The question is which of 12 crystals of three elements has a minimum direct gap of 1.465 eV, within 0.070 eV. I calculated the minimum direct gap for one candidate at a time, with LDA in CP2K. The crystal structures had been relaxed beforehand with PBE+D3(BJ), a different method from the one used here.

This table lists the known mean atomic mass of every candidate.

| candidate | structure | mean atomic mass (u) |
|---|---|---|
| In4Se3S | P3m1 | 91.0 |
| GaInS2 | P-3m1 | 62.2 |
| LaScTe3 | P3m1 | 113.3 |
| Ga2TeSe | R3m | 86.5 |
| SnSeS | P3m1 | 76.6 |
| CaGeF4 | P4/nmm | 31.4 |
| ScB7N8 | Amm2 | 14.5 |
| MgSn3O4 | P4mm | 55.6 |
| ZnSnO2 | P2_1/m | 54.0 |
| Mo2TeSe3 | P3m1 | 92.7 |
| Sn2SeS3 | P2_1/m | 68.8 |
| ZrSeS | P3m1 | 67.4 |

Among crystals of three elements, a higher mean atomic mass mostly goes with a smaller minimum direct gap. That is what earlier results show. It guided my choice here.

1. The search began with ScB7N8. That gives 1.576 eV.
2. That is too high. So the next candidate has a higher mean atomic mass: CaGeF4, at 31.4 u. It gives 4.125 eV.
3. With CaGeF4, the rule of thumb failed. Other factors besides mean atomic mass matter here. Being too high, this points towards a higher mean atomic mass. The candidate In4Se3S, with a mean atomic mass of 91.0 u, gives 0.147 eV.
4. A straight line through the last two results puts the target at a mean atomic mass of about 71.3 u. Sn2SeS3 comes nearest among those left, at 68.8 u. It gives 0.817 eV.
5. From the last two runs, a linear estimate gives a mean atomic mass of roughly 47.3 u. ZnSnO2 has 54.0 u, the nearest of those left. The result is 1.487 eV.

That matches the target of 1.465 eV. The search ends with this crystal, after five runs.